# Locating a crystal with a specified volume per atom among crystals of space group Pm-3m

This search aimed to find, among 13 crystals of space group Pm-3m, one whose volume per atom came within 2.00 Å³ of 31.47 Å³. Each candidate was calculated in turn with PBE using VASP 6.6.1.

The search made use of the mean atomic mass, known for every candidate, as listed in the following table.

| candidate | mean atomic mass (u) |
|---|---|
| Yb | 173.1 |
| Nd3BeCl | 95.4 |
| MgCd3O4 | 53.2 |
| Li3HS | 10.8 |
| Mg3SnO | 41.5 |
| Ba3Pb2 | 165.3 |
| RuGe4P3 | 60.6 |
| Pd4Os | 123.2 |
| Ba3CaNi | 102.2 |
| Pb3Bi2 | 207.9 |
| Nb3As2 | 85.7 |
| Na3RuOs | 72.1 |
| Si5P3 | 29.2 |

Among crystals of space group Pm-3m, earlier results had shown that a higher mean atomic mass was mostly accompanied by a larger volume per atom. I used this to choose the next candidate.

Starting with Ba3Pb2, the volume per atom was found to be 59.13 Å³. As the result lay above the target, RuGe4P3 was taken next for its lower mean atomic mass of 60.6 u, and it gave 17.12 Å³. From the last two results, a straight line suggested a mean atomic mass of about 96.4 u. Among those left, Nd3BeCl was nearest at 95.4 u, and its result was 31.98 Å³. With this result the crystal being looked for had been found, after three runs.